Searching crystals that contain gallium for a wanted maximum zone-centre phonon frequency without LO shift

Among 9 crystals that contain gallium, we want one whose maximum zone-centre phonon frequency without LO shift comes to 115 cm⁻¹, within 20 cm⁻¹. The calculations use CHGNet 0.3.0+D3(BJ) in the chgnet package, one candidate at a time.

Earlier calculations give us the mean nearest-neighbour distance of every candidate, listed here:

\begin{tabular}{lr}
\hline
candidate & mean nearest-neighbour distance (Å) \\
\hline
GaTe (P-6m2) & 2.5467 \\
GaAs (zinc blende) & 2.4406 \\
Sc3Ga3WO12 (R3) & 1.9519 \\
Ga3As2N (I-4m2) & 2.2359 \\
GaSb (zinc blende) & 2.6394 \\
GaP (zinc blende) & 2.3564 \\
GaS (P-6m2) & 2.3433 \\
GaCuSe2 (I-42d) & 2.3967 \\
Al2GaN3 (P3m1) & 1.8973 \\
\hline
\end{tabular}

For crystals that contain gallium, a larger mean nearest-neighbour distance mostly goes with a lower maximum zone-centre phonon frequency without LO shift, as earlier results show. That helps us decide which candidate to try. For GaP, the first one we try, the maximum zone-centre phonon frequency without LO shift is 242 cm⁻¹. To bring the value down, we go to a crystal with a larger mean nearest-neighbour distance: GaAs, at 2.4406 Å. This gives 174 cm⁻¹. Following a straight line through the two latest results, we want a mean nearest-neighbour distance near 2.5137 Å. GaTe, with 2.5467 Å, is the closest one left. It gives 189 cm⁻¹. The value for GaTe went the wrong way, even though its mean nearest-neighbour distance suggested otherwise. So the mean nearest-neighbour distance is not all that counts, and we continue. Since the result is too high, the next candidate should have a larger mean nearest-neighbour distance. We take GaSb (2.6394 Å) and get 122 cm⁻¹. So this is the crystal we were looking for, and the search stops here after four runs.